**Screening crystals that contain germanium by minimum direct gap**

Target: a minimum direct gap of 4.2 eV, within 0.1 eV, among 11 crystals that contain germanium. Candidates were calculated one by one with MS2 in GPAW 26.7.0. Relaxation of the structures had been done with r2SCAN ahead of these runs. The mean atomic mass is already known for each candidate:

| candidate | structure | mean atomic mass (u) |
|---|---|---|
| Si3Ge5 | Cm | 55.93 |
| SiGe5 | P3m1 | 65.21 |
| Si7Ge | I-42m | 33.65 |
| SiGe5 | I-4m2 | 65.21 |
| Mg2TiGeO6 | Cc | 26.51 |
| Mg2SiGeO6 | Cc | 24.53 |
| Sc2GeSnO7 | Cm | 35.75 |
| NaGeNO | R3m | 31.41 |
| NbRhGe | half-Heusler | 89.48 |
| MgCu2GeTe4 | I-42m | 91.80 |
| SiGe | C2/c | 50.36 |

The choice is guided by earlier results for crystals that contain germanium: in these, a higher mean atomic mass usually comes with a smaller minimum direct gap. First up is Sc2GeSnO7: its minimum direct gap comes out at 4.0 eV. The result is below the target, so we moved to Si7Ge, whose mean atomic mass is lower at 33.65 u. It gives 1.1 eV. The result for Si7Ge moved away from the target, against the rule of thumb, so the mean atomic mass is not all that counts. The search continues. Since the value falls short, we chose Mg2SiGeO6, with a lower mean atomic mass of 24.53 u, and obtained 4.2 eV. This meets the target of 4.2 eV, so it is the crystal in question.